The question is which biaxial strain in the (110) plane brings the volume per atom of CdGeP2 (I-42d) to 21.6 Å³, within 0.1 Å³. Calculations with r2SCAN in the unnamed code answer it. Runs are possible only at -3, -2, -1 and 0 %.

First setting: 0 %. Result: 22.5 Å³. The value so far is too high. It is known that stretching a crystal usually gives it more volume. This points to −1 %. The run there gave 22.2 Å³.

A straight line through the last two runs reaches the target near −3.0 %. The nearest available setting is −3 %. It gives 21.6 Å³. This is within the tolerance. The search ends.